I need the pressure at which Cu3Au4PdSn4 (C2/m) has a volume per atom of 17.85 Å³, with a tolerance of 0.04 Å³. To find it I ran PBEsol calculations in SIESTA 5.4.2 at several settings. For this check, calculations are possible at 0, 1.5, 3 and 6 GPa only, and I cannot add intermediate settings.

Starting point: 0 GPa, with a result of 18.09 Å³.

The value so far is too high. Since pressure lowers the volume per atom, I moved to 3 GPa, which gave 17.67 Å³.

From the last two runs, a linear estimate points to about 1.7 GPa, so I chose 1.5 GPa as the nearest available setting. It gives 17.87 Å³.

That meets the target within tolerance. I ended the search after three runs.